## Tuning the minimum direct gap of CdF2 (fluorite) by thickness of a film with (111) faces

Target: minimum direct gap of CdF2 (fluorite) equal to 5.300 eV, tolerance 0.005 eV. Variable: thickness of a film with (111) faces. Method: HSE06@PBE. Program: GPAW 26.7.0. Prior to these calculations, all structures were relaxed with PBE. Runs are available only at the following settings: 9.5, 12.7, 15.9 and 19 Å.

Run 1, at 19 Å: 5.283 eV. First run: boundary setting, value too low. Consequently only one direction is open. The next run, with 12.7 Å, returns 5.331 eV. The target is bracketed by 12.7 Å and 19 Å. Run at 15.9 Å, in between: 5.303 eV. This meets the target: at 15.9 Å the value is 5.303 eV. The search used three runs.